I sought the strain along [110] under uniaxial stress at which the transverse strain of BaTe (rock salt) comes to 0.218 % with a tolerance of 0.050 %, running PBEsol calculations in VASP 6.6.1 at several settings. Calculations are available only at the following settings: -1.5, -0.75, +0.75 and +1.5 %.

The run at -1.5 %, with which I began, gives 0.477 %. The value so far is too high. Since a crystal that is stretched in one direction usually shrinks across it, I move to -0.75 %, which gives 0.238 %. This meets the target of 0.218 % within the tolerance, which concludes the search.